Using rev-vdW-DF2 in VASP 6.6.1, we determine at which biaxial strain in the (0001) plane the band gap of Ga2SeS (R3m) comes to 0.812 eV, within 0.030 eV. For this question, results exist at -1, 0, +1 and +2 % only.

We begin at 0 %, where the calculation gives 1.029 eV. That lies too high. To learn which way the value moves, a second run is made at +2 %. It gives 0.612 eV. From the last two runs, a linear estimate places the target at roughly +1.0 %. The next run is at +1 %, the closest available setting, and yields 0.812 eV. This is close enough to 0.812 eV to stop, after three runs in total.

The complete set of runs described here is given in the table that follows, in chronological order.

```
strain (%)  band gap (eV)
0                   1.029
2                   0.612
1                   0.812
```